### Search over pressure for a chosen density of RbI (rock salt)

This search sought the pressure giving RbI (rock salt) a density of 3.855 g/cm³, within 0.040 g/cm³. All runs used r2SCAN with VASP. Runs were possible only at 0, 1.5, 3 and 4.5 GPa.

The search started at 4.5 GPa, which gave 4.367 g/cm³.
The value so far was too high. Since pressure raises the density, the next run used 3 GPa, which gave 4.138 g/cm³.
The last two results, joined by a straight line, pointed to about 1.1 GPa. The nearest setting was 1.5 GPa, which gave 3.857 g/cm³.
As this lay within the tolerance, the search stopped here, having used three runs.